# Searching crystals with the spinel structure that contain oxygen for a chosen formation energy

This page tracks a search among 14 crystals with the spinel structure that contain oxygen. The goal is a formation energy of -0.68 eV/atom, give or take 0.05 eV/atom. Candidates are calculated one by one with PBE in CP2K. Each candidate comes with a known mean atomic mass, shown here.

```
candidate,mean atomic mass (u)
In2CuO4,51.0
MgIn2O4,45.4
CdCo2O4,42.0
ZnGa2O4,38.4
Ga2CuO4,38.1
Al2CuO4,25.9
AlNi2O4,29.8
Sc2CdO4,38.0
Cr2CoO4,32.4
Na2WO4,42.0
Zn2SnO4,44.8
Na2MoO4,29.4
ZnIn2O4,51.3
AlPt2O4,68.7
```

Earlier results for crystals with the spinel structure that contain oxygen show a trend. Those with a higher mean atomic mass mostly have a higher formation energy. We use this to guide the choice. The first candidate is Na2WO4. Its formation energy comes out as -2.22 eV/atom. The result is below the target. The next candidate should have a higher mean atomic mass. We take AlPt2O4, whose mean atomic mass is 68.7 u, and get -0.65 eV/atom. The result is close enough to the target. So this crystal is the one we wanted.